Search for a target maximum zone-centre phonon frequency without LO shift among crystals of space group Amm2 that contain germanium

The question considered is which of 13 crystals of space group Amm2 that contain germanium reaches a maximum zone-centre phonon frequency without LO shift of 273.8 cm⁻¹, with a tolerance of 10.0 cm⁻¹. The maximum zone-centre phonon frequency without LO shift is computed candidate by candidate, with PET-OMat-S in UPET. For reference, the mean nearest-neighbour distances of the candidates, taken from earlier calculations, are as follows.

```
candidate    mean nearest-neighbour distance (Å)
Ti2TaNi3Ge3                               2.4716
Pd5IrSi2Ge                                2.4545
CoPd5Ge3                                  2.4611
Mn5FeGe2                                  2.5258
CoNi5Si2Ge                                2.3499
Y2Re4GeSnC2                               2.2429
Mn3Ni3Ge2                                 2.4961
CoPt5Si2Ge                                2.3939
Mn3Ru3Ge2                                 2.6011
CoPd5Si2Ge                                2.4033
TiMoSi3Ge                                 2.6405
TaMoSi3Ge                                 2.6745
Ta2Co4Si3Ge                               2.3329
```

For crystals of space group Amm2 that contain germanium, earlier results indicate that mean nearest-neighbour distance and maximum zone-centre phonon frequency without LO shift mostly move in opposite directions. Candidates with a larger mean nearest-neighbour distance are therefore expected to have a lower maximum zone-centre phonon frequency without LO shift.

For CoNi5Si2Ge, the first crystal calculated, the maximum zone-centre phonon frequency without LO shift is 396.1 cm⁻¹.

As the result exceeds the target, the next candidate should have a larger mean nearest-neighbour distance. Pd5IrSi2Ge, with 2.4545 Å, yields 390.1 cm⁻¹.

The value is above the target. Next comes a crystal with a larger mean nearest-neighbour distance: Mn5FeGe2, at 2.5258 Å. Its result is 287.9 cm⁻¹.

To bring the result down, a crystal with a larger mean nearest-neighbour distance is chosen, namely Mn3Ru3Ge2 at 2.6011 Å, and it yields 271.8 cm⁻¹.

With this result the target of 273.8 cm⁻¹ is met within the tolerance, and this crystal is therefore the answer.